The task is to find, among 12 crystals of three elements, one whose density of states at the Fermi level is 0.378 states/eV per atom within 0.030 states/eV per atom. The density of states at the Fermi level comes from optB88-vdW calculations in VASP 6.6.1, run for one candidate at a time. All geometries come from an earlier relaxation with PBEsol. Every candidate has a known mean atomic mass, shown in the following table.

| candidate | mean atomic mass (u) |
|---|---|
| NiMoP (P-62m) | 61.87 |
| Al2BiP (R-3m) | 73.48 |
| HfMoP (P-62m) | 101.80 |
| TiNbSe4 (Cmmm) | 76.11 |
| Zn2AgAu (P4/mmm) | 108.90 |
| TiNbS4 (Cmmm) | 44.84 |
| AgAuHg2 (Pmm2) | 176.50 |
| ZrMoP (P-62m) | 72.72 |
| RuMoP (P-62m) | 76.00 |
| TiNbO4 (Cmmm) | 34.13 |
| Cd2AgAu (Pmm2) | 132.41 |
| MnCoNi6 (P4/mmm) | 58.25 |

Earlier results for crystals of three elements show that those with a higher mean atomic mass mostly have a lower density of states at the Fermi level. That guides the choice of the next candidate.

First up is Cd2AgAu. Its density of states at the Fermi level comes out at 0.255 states/eV per atom. To bring the value up, the next candidate has a lower mean atomic mass: Zn2AgAu (108.90 u). The result is 0.234 states/eV per atom. Against the rule of thumb, Zn2AgAu took the value further from the target. Clearly the mean atomic mass does not decide everything, and the search continues. To bring the value up, the next candidate has a lower mean atomic mass: HfMoP (101.80 u). The result is 0.389 states/eV per atom. That is within the tolerance, so this crystal is the one being looked for.